Problem: at which thickness of a film with (100) faces does the surface energy of TaNbP2 (Imm2) reach 2.29 J/m², within 0.01 J/m²? Calculations with PBE in VASP 6.6.1 answer this. Runs can be carried out at 5, 6.6, 8.3 and 10 Å and at no other setting.

At 8.3 Å, the first run yields 2.41 J/m².

Since the value exceeds the target and one run gives no direction, the next run is at 5 Å. The result is 2.29 J/m². The result lies within the tolerance, and the search stops here, after two runs.